The aim of this series of runs is to find the biaxial strain in the (110) plane at which the mean nearest-neighbour distance of Sr2HfTiO6 (P4/mmm) reaches 2.169 Å, within 0.002 Å. Each run is a PBEsol calculation in VASP. Because runs are possible only at 0, +1.5, +3 and +4.5 %, any setting outside this list lies beyond what the data set can address.

A first calculation at 0 % returns 2.137 Å. The value so far was too low, and since stretching a crystal usually moves its atoms apart, the search moved to +3 %, which gave 2.159 Å. A straight line through the last two runs reaches the target at about +4.4 %. The nearest available setting is +4.5 %, and the run there gives 2.170 Å. As this lies within the tolerance of the target, the search ended at this point.